This search looks for the strain along [100] under uniaxial stress that gives AlInP2 (P-4m2) a mean nearest-neighbour distance of 2.4288 Å, to within 0.0010 Å. Each run is a PET-OMat-S calculation in UPET 0.3.1. Runs can be made at -3.6, -2.4, -1.2 and 0 % only.

The search starts at −1.2 %. This gives 2.4351 Å.

So far the value was too high. The search moved to −3.6 % because stretching a crystal usually moves its atoms apart. This run gave 2.4222 Å.

The last two runs define a straight line. It meets the target at about −2.4 %. The next run is at −2.4 %, the nearest setting. The result is 2.4286 Å.

The value is within the tolerance of the target, so the search stopped.